## Finding the pressure that gives Si2CO6 (C2) a chosen band gap

In this example we want to find the pressure at which the band gap of Si2CO6 (C2) comes to 6.41 eV, within 0.02 eV. We answer this with calculations using PBEsol in Quantum ESPRESSO 7.5. Only 0, 2.5, 5 and 10 GPa are available as settings for the runs, and any answer must be chosen from among them.

A first run at 0 GPa gives us 6.17 eV. Since the first run sat at the edge of the available settings and its value was too low, all remaining candidates lie on one side. Of these, 2.5 GPa comes next, and it gives 6.30 eV.

If we draw a straight line through the two most recent results, it meets the target near 4.6 GPa. We therefore run at 5 GPa, the closest available setting, and get 6.42 eV. This is close enough to 6.41 eV to count as a match, so no further runs are needed. In total we made three runs.